At which strain along [1-100] under uniaxial stress does the mean nearest-neighbour distance of BN (P6_3/mmc) reach 1.4577 Å, within 0.0006 Å? LDA calculations in SIESTA 5.4.2 are used to find out. Runs are available only at 0, +1.2, +2.4 and +3.6 %.

We begin at +2.4 % and obtain 1.4536 Å.

The current value is too low, and stretching a crystal usually moves its atoms apart. This points to +3.6 % as the next setting. It gives 1.4574 Å. This is within the tolerance, and the search ends.